We searched 10 crystals of the CsCl type for a bulk modulus of 208 GPa within 6 GPa, calculating one candidate at a time with PBEsol in the unnamed code.

Each candidate's shortest interatomic distance, from earlier calculations:

```
candidate  shortest distance (Å)
ScAu                       2.906
ScAg                       2.929
YCu                        2.966
TiOs                       2.651
ScCu                       2.780
ScPd                       2.829
TiRu                       2.638
ZrRu                       2.799
HfOs                       2.792
TiCo                       2.547
```

Among crystals of the CsCl type, a larger shortest interatomic distance has mostly gone with a lower bulk modulus in earlier results. The choice follows this.

First up is HfOs: 239 GPa. Too high. Next is ScPd, with the larger shortest interatomic distance of 2.829 Å, giving 124 GPa. A straight line through the last two results puts the target at a shortest interatomic distance of about 2.802 Å. Closest among those left is ZrRu (2.799 Å), which gives 199 GPa. No untried candidate has a shortest interatomic distance between 2.792 Å and 2.799 Å, the range indicated by the results and the search rule. The search therefore ends after three runs without a match, with ZrRu closest at 199 GPa.